One at a time, 13 crystals of space group Pm-3 are calculated with PET-OMat-S in UPET 0.3.1 until one has a density of 5.0 g/cm³, within 0.2 g/cm³.

Known values of mean atomic mass for the candidates:

| candidate | mean atomic mass (u) |
|---|---|
| V6PtSi | 66.1 |
| Zr6AlSn | 86.6 |
| Cr6InSi | 56.9 |
| CoPtMo6 | 103.7 |
| Zr6ZnNi | 83.9 |
| AgPtW6 | 175.7 |
| Mn6FePd | 61.5 |
| Nb6AlGa | 81.8 |
| V6CoNi | 52.9 |
| Ti6AlNi | 46.6 |
| Nb6BiSb | 111.0 |
| Cr6HgGe | 73.1 |
| CoRhMo6 | 92.2 |

For crystals of space group Pm-3, earlier results link a higher mean atomic mass to a higher density in most cases, which guides the choice of candidate. The first result, for CoRhMo6, is 10.2 g/cm³. This is more than the target, which points toward a lower mean atomic mass. Ti6AlNi, with 46.6 u, gives 4.9 g/cm³. This crystal is the one looked for, found after two runs.